# Adjustment of the volume per atom of FeAs (Pnma) by variation of the biaxial strain in the (001) plane

For FeAs (Pnma), the biaxial strain in the (001) plane is to be found at which the volume per atom comes to 13.02 Å³, with a tolerance of 0.03 Å³. The runs are done with MACE-MPA-0 in MACE 0.3.16. The runs are restricted to -1.6, -0.8, 0, +0.8 and +1.6 %.

The first run is made at 0 %, and 13.18 Å³ is obtained. Because stretching a crystal usually gives it more volume, a value that is too high indicates on which side the next setting should lie. The setting -0.8 % was taken and yielded 13.03 Å³. This result is accepted, as it falls within the tolerance of the target. The search required two runs.